Question: which of 10 crystals that contain selenium has a band gap of 1.1 eV, within 0.1 eV? The band gap is calculated with BLYP+D3(BJ) in SIESTA 5.4.2, one candidate at a time.

The volume per atom of every candidate is known from earlier calculations and listed below.

```
candidate    structure  volume per atom (Å³)
Ga2SeS          P6_3mc                 23.00
Zn3TeSeS          Imm2                 23.76
MgHg4Se5         I-4m2                 28.15
Mg3TeSeS          Imm2                 26.50
Ga4Se3S            R3m                 23.82
ZnSe       zinc blende                 23.10
AlSe            P6_3mc                 24.62
In2TeSe          P-6m2                 32.28
In2SeS             R3m                 28.13
CdSe       zinc blende                 28.77
```

Earlier results for crystals that contain selenium show that a larger volume per atom mostly goes with a smaller band gap, which guides the choice.

1. First candidate: In2SeS, with a band gap of 0.3 eV.
2. To go up, the next choice is AlSe, whose volume per atom of 24.62 Å³ is smaller. It gives 1.1 eV.

The result meets the target of 1.1 eV, which ends the search with this crystal.